The question is which share of Pb replaced by Sn brings the density of MgPb4Te2Se3 (Cm) to 6.110 g/cm³, within 0.080 g/cm³. Calculations with SevenNet-0 in SevenNet answer it. The available settings are 0, 25, 50, 75 and 100 %. No others can be run.

At 0 %, the first result is 7.348 g/cm³. The first setting lay at the edge of the range. The resulting value was too high. The search could only continue in one direction. It continued with 25 %. The value there is 6.950 g/cm³.

A straight line through the last two runs reaches the target near 78 %. The nearest available setting is 75 %. It gives 6.138 g/cm³. This meets the target of 6.110 g/cm³ within the tolerance. The search stops after three runs.